Among 12 crystals that contain iridium, we look for one with a maximum zone-centre phonon frequency without LO shift of 319 cm⁻¹, within 9 cm⁻¹, calculating each candidate separately with PBEsol in the unnamed code.

The mean nearest-neighbour distance of each candidate is known from earlier calculations and is listed below.

| candidate | structure | mean nearest-neighbour distance (Å) |
|---|---|---|
| Al2PtIr | P4/mmm | 2.6153 |
| IrW7 | Pm-3 | 2.5723 |
| Cu2RhIr | P3m1 | 2.5682 |
| Ti5Ir3 | P4/mmm | 2.6673 |
| Ir3Sn2S2 | R-3m | 2.4481 |
| Pt2RhIr | P3m1 | 2.6813 |
| Y4Zn2CuIr | R-3m | 2.9640 |
| IrRuWMo | Pmmm | 2.7338 |
| NbPtIrRu | P4mm | 2.6637 |
| Sc4Zn2CuIr | R-3m | 2.7946 |
| TaIr5 | C2/m | 2.7184 |
| Al2RhIr | P3m1 | 2.4961 |

Within crystals that contain iridium, those with a larger mean nearest-neighbour distance have mostly shown a lower maximum zone-centre phonon frequency without LO shift in earlier results, and this guides the search.

Calculating Pt2RhIr first gives a maximum zone-centre phonon frequency without LO shift of 228 cm⁻¹. To bring the value up, the search moves to a smaller mean nearest-neighbour distance. With 2.5682 Å, Cu2RhIr is chosen, and it gives 257 cm⁻¹. Too low. A smaller mean nearest-neighbour distance should help, so Ir3Sn2S2 (2.4481 Å) comes next and yields 440 cm⁻¹. A linear estimate based on the last two results points to a mean nearest-neighbour distance of about 2.5275 Å, and Al2RhIr, the nearest remaining candidate at 2.4961 Å, yields 378 cm⁻¹. No match was found. The expected mean nearest-neighbour distance lies between 2.4961 Å and 2.5682 Å, based on the results collected and on the rule that steered the search. None of the candidates not yet tried falls inside this interval. The one that came closest was Al2RhIr, with 378 cm⁻¹.